BaTiO3 (Amm2): setting the band gap by biaxial strain in the (010) plane

The question is which biaxial strain in the (010) plane brings the band gap of BaTiO3 (Amm2) to 3.688 eV, within 0.010 eV. Calculations with G0W0@PBE in VASP 6.6.1 answer it. Before these calculations, each structure was relaxed with PBEsol. The set of possible settings is limited to -1.5, -0.75, 0, +0.75 and +1.5 %.

Starting at 0 % yields 3.638 eV. The result lies below the target. With one point, the trend is unknown. The next run, at +1.5 %, gives 3.719 eV.

Fitting a straight line to the last two points puts the target at about +0.93 %. The run at +0.75 %, the nearest option, gives 3.671 eV. No setting meets the target. The neighbouring settings +0.75 % and +1.5 % bracket 3.688 eV. Neither result is within the tolerance. The closer one is +0.75 %, at 3.671 eV. A straight line between the two reaches 3.688 eV at about +1.02 %.